Tuning the transverse strain of In2AsP (Cm) by strain along [100] under uniaxial stress

Question: at which strain along [100] under uniaxial stress does the transverse strain of In2AsP (Cm) reach 0.306 %, within 0.060 %? Calculations with MACE-MPA-0 in MACE answer it. Runs can be made only at -2, -1, +1 and +2 %. Settings in between cannot be run.

Start at -2 %. Result: 0.633 %.

Because a crystal that is stretched in one direction usually shrinks across it and the current value is too high, the next setting to try is -1 %. This yields 0.310 %.

The target was 0.306 %. This result is within the tolerance, so the search ends.